The question here is at which biaxial strain in the (100) plane the Fermi velocity of Co2CuRu (Cm) reaches 2.350 ×10⁵ m/s, within 0.020 ×10⁵ m/s. I answered it with PBEsol calculations in VASP. The crystal structures had been relaxed with PBE before these calculations. We were limited to runs at -3, -1.5, 0, +1.5 and +3 %.

The first calculation is at +3 %. The result is 2.145 ×10⁵ m/s. The first result, taken at the outermost setting, was under the target. The search can only move one way from there, so 0 % followed, giving 2.345 ×10⁵ m/s. This value is close enough to 2.350 ×10⁵ m/s. No further runs are needed.